Among 12 crystals that contain silicon, I look for a band gap of 2.2 eV within 0.2 eV. Each candidate is calculated in turn with revPBE in GPAW. For the crystal structures, I relied on a prior relaxation performed with PBEsol. Each candidate's mean atomic mass is known in advance, as listed in the following table.

| candidate | structure | mean atomic mass (u) |
|---|---|---|
| Hf2TiSiO8 | I-4m2 | 46.74 |
| Ti3NiSi4 | Pm | 39.33 |
| Si3Sn | P-4m2 | 50.74 |
| Si5Ge6Sn | Pmm2 | 57.91 |
| Co3NiSi8 | Pmmm | 38.35 |
| SnSiO4 | P2_1/c | 35.13 |
| Si2GeN4 | P2_1/m | 26.40 |
| Hf3Si3N8 | C2 | 52.27 |
| Si4GeSnN8 | Pm | 29.70 |
| TiWSi2Ge2 | C2 | 72.19 |
| ZrHfSiGe | Pm | 92.61 |
| ZrHfSiGeO8 | I-4 | 41.54 |

In earlier results for crystals that contain silicon, candidates with a higher mean atomic mass mostly showed a smaller band gap. I choose the next candidate accordingly. A first calculation for Hf3Si3N8 yields 1.8 eV. Since the value is too low, the next candidate should have a lower mean atomic mass. I take Si3Sn (50.74 u), which yields 0.3 eV. Contrary to the rule of thumb, Si3Sn lies further from the target, which shows that the mean atomic mass alone does not decide the outcome. With the result below the target, I move to Si2GeN4, whose mean atomic mass of 26.40 u is lower. The calculation gives 3.8 eV. A linear estimate from the last two points gives a mean atomic mass of about 37.53 u. I therefore calculate Co3NiSi8, with 38.35 u the closest remaining, and get 0.0 eV. A straight line through the last two results puts the target at a mean atomic mass of about 31.43 u. Of the remaining candidates, Si4GeSnN8 (29.70 u) comes closest and gives 2.8 eV. The last two results, joined by a straight line, place the target at a mean atomic mass of roughly 31.55 u. I take SnSiO4, whose mean atomic mass of 35.13 u is closest, and obtain 2.2 eV. I therefore take this crystal as the one I was looking for, since its result meets the target within the tolerance. In total I made six runs.